For 9 crystals of space group Pnma, the aim is to find one with a volume per atom of 17.0 Å³ (tolerance 0.3 Å³). The volume per atom was obtained one candidate at a time, using PBE+U in VASP.

Values of mean atomic mass are known in advance for all candidates and are shown below.

```
candidate  mean atomic mass (u)
GdFeO3                     52.2
MnFeAgO4                   40.4
CrBeCoO4                   26.3
VSO5                       23.3
MnTlCuO2                   71.0
GdTlAg2S3                  96.2
Li3FeO3                    17.8
TmCrO3                     53.8
CaVO3                      27.8
```

The choice was guided by a trend seen in earlier results for crystals of space group Pnma: a higher mean atomic mass mostly comes with a larger volume per atom.

1. Starting with TmCrO3, a value of 11.1 Å³ is found.
2. To bring the result up, GdTlAg2S3 was tried, having a higher mean atomic mass of 96.2 u. It gives 23.6 Å³.
3. A straight line through the last two results puts the target at a mean atomic mass of about 73.8 u. Of the remaining candidates, MnTlCuO2 comes nearest (71.0 u), and it gives 16.8 Å³.

The result lies within tolerance, so this is the crystal being searched for.